The question addressed was which of 9 crystals of the CsCl type that contain cobalt attains a bulk modulus of 162.74 GPa, within 2.00 GPa. The bulk modulus was calculated successively for single candidates, using MACE-MPA-0 with MACE.

From earlier calculations, the following values of mean nearest-neighbour distance are available for the candidates.

```
candidate  mean nearest-neighbour distance (Å)
GaCo                                     2.496
CoSi                                     2.382
FeCo                                     2.474
BeCo                                     2.240
CoGe                                     2.493
TiCo                                     2.583
AlCo                                     2.468
HfCo                                     2.726
MnCo                                     2.490
```

Since, for crystals of the CsCl type that contain cobalt, a larger mean nearest-neighbour distance has mostly been accompanied by a lower bulk modulus in earlier results, candidates are chosen with this in view.

A first calculation for CoSi gave 263.53 GPa. The value exceeds the target. Accordingly, HfCo, whose mean nearest-neighbour distance is larger at 2.726 Å, was calculated next and yielded 145.31 GPa. Since the last result was too low, a candidate with a smaller mean nearest-neighbour distance was taken. For TiCo (2.583 Å), 162.64 GPa was obtained. This crystal is therefore the one that was sought, and the search is ended.